Search over biaxial strain in the (0001) plane for a chosen mean nearest-neighbour distance in ScAlInN3 (P3m1)

For ScAlInN3 (P3m1), the biaxial strain in the (0001) plane giving a mean nearest-neighbour distance of 2.1757 Å within 0.0020 Å is sought by calculation (PET-OMat-S, UPET 0.3.1). Settings that can be run are limited to -1, 0, +1 and +2 %.

Run 1, at 0 %, gives 2.1894 Å. Current value: too high. Since stretching a crystal usually moves its atoms apart, the next setting is −1 %. Result: 2.1766 Å. The target was 2.1757 Å, and this result is within tolerance. Done.